Using the unnamed code and PBEsol, we sought the strain along the line at right angles to a shortest lattice vector under uniaxial stress at which the minimum direct gap of In2SeS (single layer) comes to 1.72 eV, with a tolerance of 0.01 eV. The calculations are limited to 0, +1, +2 and +4 %.

Starting at 0 %, we obtain 1.85 eV. With the first run at an extreme setting and its value too high, the search can only continue to one side. +2 % gives 1.72 eV. That is within tolerance, so no further run is needed. The search took two runs.